Finding a crystal with a given estimated Vickers hardness among crystals that contain carbon

The task is to pick, from 14 crystals that contain carbon, one with an estimated Vickers hardness of 11 GPa, allowing 1 GPa either way. The estimated Vickers hardness of each candidate is calculated with PET-OMat-S in UPET, one at a time. The table below lists the bulk modulus for each candidate, taken from earlier calculations.

| candidate | structure | bulk modulus (GPa) |
|---|---|---|
| Ge12SnC3 | Pm | 72.0 |
| GeSn5C4 | Imm2 | 92.6 |
| Si5SnC6 | R3 | 190.2 |
| Si9C | I-4 | 99.4 |
| SiC | zinc blende | 210.8 |
| GeSn3C2 | P6_3mc | 74.1 |
| SiGe8C | Imm2 | 69.8 |
| Si2GeC3 | P6_3mc | 194.5 |
| Si11GeC2 | R3m | 93.7 |
| SiSnC2 | I-42d | 161.1 |
| Si4GeC5 | I-4 | 197.3 |
| Si14SnC | P-42m | 89.4 |
| Si5SnC6 | P31m | 191.7 |
| Si4C | C2/m | 110.5 |

A useful guide here comes from earlier results for crystals that contain carbon. In these, a higher bulk modulus is mostly found together with a higher estimated Vickers hardness, and we chose candidates accordingly.

1. We start with Si5SnC6 (R3). Its estimated Vickers hardness is 24 GPa.
2. That lies above the target, so we move to Si4C, which has a lower bulk modulus of 110.5 GPa. The calculation gives 11 GPa.

So this is the crystal that was sought, and the search ends at this point.